Calculations with PBEsol in Quantum ESPRESSO determine the strain along [1-100] under uniaxial stress that brings the phonon-limited electron mobility at 300 K along the stress of MgZnO2 (P-6m2) to 242 cm²/(V s) within 2 cm²/(V s). Mobilities combine HSE06 bands (VASP) with GGA electron–phonon couplings (Quantum ESPRESSO). Calculations can be run at -2, -1, 0, +1 and +2 % and at no other settings.

Starting at 0 %, the result is 229 cm²/(V s). The value is too low, and the direction is not yet known. A second run at -2 % gives 216 cm²/(V s). A straight line through the last two runs reaches the target at about +2.0 %. The nearest available setting, +2 %, gives 250 cm²/(V s). The last two runs, joined by a straight line, put the target near +1.1 %. At +1 %, the closest setting available: 241 cm²/(V s). The search is complete after four runs, as this result lies within tolerance.